The density of Ba2HfTiO6 (P4/mmm) as a function of pressure: locating a target value

Aim of this experiment: find the pressure that brings the density of Ba2HfTiO6 (P4/mmm) to 7.09 g/cm³ (tolerance 0.02 g/cm³). Method: PBE, as implemented in VASP. No settings other than 0, 3, 6, 9 and 12 GPa can be used for a run.

The starting point is 9 GPa, with a result of 7.47 g/cm³.
Known from physics: pressure raises the density. With the current value too high, the search moves to 3 GPa and obtains 7.23 g/cm³.
A straight line through the two latest points gives about -0.5 GPa. We run the nearest available setting, 0 GPa, and get 7.10 g/cm³.
With this, the target of 7.09 g/cm³ is met within the tolerance, and the search stops.

The table below lists every run described above, in the order in which it was made.

```
pressure (GPa)  density (g/cm³)
9                          7.47
3                          7.23
0                          7.10
```